For ZnSe (zinc blende), the aim is a transverse speed of sound of 2.66 km/s, within 0.03 km/s. The share of Se replaced by S is varied, and each setting is calculated with PET-OMAD-S in UPET. The accessible settings are limited to 0, 25, 50, 75 and 100 %.

Starting at 25 %, the calculation returns 2.39 km/s.

The value so far falls short of the target. To find the direction, a second run is made at 0 %, which gives 2.28 km/s.

A linear estimate from the last two results points to about 86 %. The closest setting that can be used is 75 %. It yields 2.66 km/s.

With this value the target is reached within the tolerance. The search is complete.